## Biaxial strain in the (010) plane required for a target density in TiSiGe (P2/c)

TiSiGe (P2/c): the biaxial strain in the (010) plane is sought at which the density equals 6.055 g/cm³ within 0.020 g/cm³. Runs use PET-OMAD-S in UPET. Runs are available only at -4.5, -3, -1.5 and 0 %.

Run 1 at 0 % yields 5.620 g/cm³. The last result was too low. Given that stretching a crystal usually lowers its density, −1.5 % is chosen next. It yields 5.759 g/cm³.

From a straight line through the two latest results, the target is expected near −4.7 %. At −4.5 %, the nearest setting available, the result is 6.045 g/cm³. The target is 6.055 g/cm³, and this result is within tolerance. The search ends after three runs.